Finding the biaxial strain in the (0001) plane that gives Ga2TeSe (R3m) a chosen volume per atom

The question here is at which biaxial strain in the (0001) plane the volume per atom of Ga2TeSe (R3m) reaches 27.542 Å³, within 0.070 Å³. I answered it with SevenNet-0+D3(BJ) calculations in SevenNet. The set of possible settings is -2, -1, 0, +1 and +2 %, and no others can be run.

A first run is made at 0 %. It gives 26.857 Å³. So far the result is too low. Since stretching a crystal usually gives it more volume, the next setting should be +2 %. The run with +2 % gives 27.562 Å³. This is within the tolerance. The search is complete.